Search over pressure for a target density in C (diamond)

Using GPAW with r2SCAN, we locate the pressure at which C (diamond) reaches a density of 3.547 g/cm³ to within 0.005 g/cm³. The available settings are limited to 0, 3, 6, 9 and 12 GPa.

Our starting point is 12 GPa, with a result of 3.636 g/cm³. We know that pressure raises the density. As the present value is too high, the search continues with 6 GPa and obtains 3.592 g/cm³. A linear estimate from the last two runs places the target near -0.1 GPa. We run the closest available setting, 0 GPa, and obtain 3.546 g/cm³. The search therefore ends after three runs, since the result falls within the tolerance.